### Among crystals that contain germanium, a crystal with the wanted minimum direct gap

We search 14 crystals that contain germanium for a minimum direct gap of 0.314 eV, within 0.070 eV, and calculate the minimum direct gap for one candidate at a time with rev-vdW-DF2 in Quantum ESPRESSO.

From earlier calculations, I already know the mean nearest-neighbour distance of every candidate:

```
candidate         mean nearest-neighbour distance (Å)
Y2Ge2O5 (P-3m1)                                2.2944
GaGe2BiS5 (P3m1)                               2.6254
CdGe2Br6 (P-3m1)                               2.8207
ZnGeO2 (P4/nmm)                                2.0235
MgHf2GeO6 (R3)                                 2.0668
SrGeS2 (Pmc2_1)                                2.5280
Ge2SeS (P2_1/m)                                2.4943
Ge8Te2Se3S3 (Pm)                               2.5371
Ge3PbSe3S (Pm)                                 2.5599
GeS (P3m1)                                     2.4491
GeTe (rock salt)                               2.9923
GeSnPb2S4 (Pm)                                 2.5851
GeSnS2 (P4/nmm)                                2.6554
GeBr4 (P-43m)                                  2.3070
```

Earlier results show a trend for crystals that contain germanium. When their mean nearest-neighbour distance is larger, their minimum direct gap is mostly smaller, so I let this guide the choice.

For the first candidate, GeSnS2, we obtain 0.429 eV. To bring the result down, we look for a crystal with a larger mean nearest-neighbour distance. CdGe2Br6, at 2.8207 Å, gives 2.253 eV. For CdGe2Br6, the result departs from the target, which the rule of thumb does not predict. Other factors besides the mean nearest-neighbour distance play a role, so we continue. Since the last value is too high, the next candidate is GeTe, with a larger mean nearest-neighbour distance of 2.9923 Å. We obtain 0.309 eV. That is close enough to 0.314 eV, and the search ends with this crystal.